This search went through 12 crystals that contain hafnium to find one with a band gap of 2.136 eV, within 0.200 eV, with the band gap obtained for each candidate in turn from RPBE calculations in PySCF 2.15.1. The calculations started from crystal structures that had been relaxed with PBE.

The following table lists the mean atomic mass, already known for each candidate.

| candidate | mean atomic mass (u) |
|---|---|
| ZrHfO4 (P-4m2) | 55.62 |
| HfSn3C4 (P-43m) | 72.83 |
| HfGeO4 (P-4m2) | 52.52 |
| HfW3C4 (P-43m) | 97.26 |
| HfPtSe2S2 (Imm2) | 99.27 |
| Hf2Ge (I4/mcm) | 143.20 |
| HfSi2Ge3 (Cm) | 75.42 |
| HfO2 (P4_2/nmc) | 70.16 |
| HfSiO4 (P-4m2) | 45.10 |
| LaHf3Bi5 (P-62m) | 191.03 |
| HfRh3 (Cu3Au type) | 121.81 |
| HfSnO4 (P-4m2) | 60.20 |

The choice of the next candidate followed earlier results for crystals that contain hafnium, in which a higher mean atomic mass was mostly accompanied by a smaller band gap.

The calculation for the first candidate, LaHf3Bi5, gave 0.000 eV.

That was too low, so a crystal with a lower mean atomic mass came next: Hf2Ge, whose mean atomic mass was 143.20 u. It gave 0.000 eV.

Since the value was too low, the next candidate had a lower mean atomic mass. This was HfW3C4, with a mean atomic mass of 97.26 u, and it gave 0.000 eV.

The value fell short of the target, so the search turned to a crystal with a lower mean atomic mass, HfSiO4 at 45.10 u. The result was 2.091 eV.

That result matched 2.136 eV within the tolerance, so the search stopped after four runs.